At which pressure does the Fermi velocity of Sn (I4_1/amd) come to 13.497 ×10⁵ m/s, within 0.030 ×10⁵ m/s? I answered this with PBEsol calculations in GPAW. The available settings are 0, 1.5, 3 and 4.5 GPa. No runs are possible between or beyond these values.

My first run was at 0 GPa. It gave 12.908 ×10⁵ m/s. The first run, made at the limit of the available settings, produced a value that was too low. All remaining candidates therefore lay on one side of it, and of these I took 3 GPa, which gave 13.342 ×10⁵ m/s. A linear estimate from the last two runs points to about 4.1 GPa. I used 4.5 GPa, the closest available setting, and it gave 13.509 ×10⁵ m/s. Since this lies within the tolerance, no further runs were needed. The search took three runs in total.